To find out which biaxial strain in the (001) plane brought the band gap of CdSO4 (Pmn2_1) to 2.97 eV (within 0.02 eV), I did a series of calculations in the unnamed plane-wave code with PBE. The calculations could only be run at -1.5, 0, +1.5 and +3 %.

I started at 0 %, which gave 3.07 eV. Too high, and one point was not enough to know the direction. A second run at +1.5 % gave 2.96 eV. That was within the tolerance of the target, so the search stopped there. Interpolating between the runs, exactly 2.97 eV would have been reached at about +1.36 %.